### Selecting one of the crystals of four elements by bulk modulus

This section records a search among 9 crystals of four elements for one with a bulk modulus of 132.2 GPa, within 5.0 GPa. Each candidate was calculated in turn with PET-OMat-S in UPET.

Values of the mean nearest-neighbour distance from earlier calculations are available for all candidates. They are listed here.

```
candidate            mean nearest-neighbour distance (Å)
Cd5TeSe3S (Imm2)                                   2.680
CrWMo2N4 (P3m1)                                    2.118
BaSrCd4Sb4 (P2/m)                                  3.037
CoPtRu2Si8 (P2/m)                                  2.386
CsY2AsC (P4mm)                                     2.734
Mg8SiGe2Sn (I4/mmm)                                2.788
Hf3ZnGa3Co2 (P-6)                                  2.559
GaMo4Se4S4 (Cm)                                    2.386
Li12ReMoN8 (P-4m2)                                 1.976
```

I relied on a trend seen in earlier results for crystals of four elements: where the mean nearest-neighbour distance is larger, the bulk modulus mostly falls.

1. A first run for CoPtRu2Si8 gives 157.9 GPa.
2. Since the result is too high, the next candidate has a larger mean nearest-neighbour distance. I chose Hf3ZnGa3Co2 (2.559 Å), which gives 135.3 GPa.

This crystal meets the target of 132.2 GPa, and I ended the search here.